Finding the biaxial strain in the (0001) plane at which Nd (hcp) reached the density of states near the Fermi level we wanted

We wanted to find the biaxial strain in the (0001) plane at which Nd (hcp) had a density of states near the Fermi level of 5.759 states/eV per atom, give or take 0.005 states/eV per atom. For that we ran PBEsol in FLEUR. Only the settings -3, -2, -1 and 0 % are admissible for the calculations.

The first run, at -3 %, gave 5.718 states/eV per atom. That first run, at the outermost setting, gave a value that was too low. Nothing lay past it, so we went the other way to -1 %, and the result was 5.758 states/eV per atom. That met the target. At -1 % we had 5.758 states/eV per atom, close enough to 5.759 states/eV per atom, after two runs.